The aim is a transverse speed of sound of 4.2 km/s (tolerance 0.1 km/s) for ZrN (rock salt), to be reached by adjusting the share of Zr replaced by Hf. All runs are carried out with UPET 0.3.1 at the PET-OMat-S level. Runs are limited to the following settings: 0, 25, 50, 75 and 100 %.

The first run, at 75 %, gives 3.3 km/s. As the result is too low and a single run does not indicate the direction, a second calculation is performed at 100 %, yielding 3.1 km/s. The change moved the value away from the target. A run on the other side, at 25 %, gives 3.9 km/s. The direction is correct, but a larger step is needed. At 0 %, a value of 4.2 km/s is found. The tolerance is met, and no further runs are needed. In all, four runs were made.